So, for Si2Ge (I-4m2), we're looking for the biaxial strain in the (001) plane where the strain normal to the plane comes out at 0.745 %, within 0.090 %. Each run is a Tersoff calculation in LAMMPS 22 Jul 2025. The runs available to us cover -1, -0.5, +0.5 and +1 %, and nothing in between.

We start at −0.5 % and get 0.453 %. So far the result is too low. We know that a crystal that is stretched in a plane usually gets thinner across it. That points us to −1 %, which comes out at 0.911 %. Neither −1 % nor −0.5 % gets within the tolerance, even though 0.745 % lies between their results and they are neighbouring settings. So no setting fits. −1 % is the nearer one at 0.911 %, and a straight-line estimate gives about −0.82 %.